Which of 12 crystals of space group Pmmm has a maximum zone-centre phonon frequency without LO shift of 357 cm⁻¹, within 8 cm⁻¹? The maximum zone-centre phonon frequency without LO shift is calculated with PET-OMat-S in UPET, one candidate at a time.

Each candidate comes with a known mean atomic mass:

```
candidate    mean atomic mass (u)
Mn2FeCoNi12                 58.06
HfTi2TaSi4                  70.94
Ti2SiSn                     60.63
AlCuIr                      94.25
Al4CoNi2Cu                  43.47
NbW2Mo                     139.13
Hf2TiNbO8                   52.15
TiTaGe2                     93.52
MnAlNiAu                    84.40
Hg2Sn2TeS3                 107.80
Ti2V2PdSi3                  48.54
AlCoCu                      49.82
```

Among crystals of space group Pmmm, a higher mean atomic mass usually goes with a lower maximum zone-centre phonon frequency without LO shift. The search uses this as a guide. We start with Mn2FeCoNi12. The calculation gives 281 cm⁻¹. This is below the target. A candidate with a lower mean atomic mass should help, and Al4CoNi2Cu has one, at 43.47 u. Its result is 360 cm⁻¹. This crystal matches 357 cm⁻¹ closely enough. The search is over.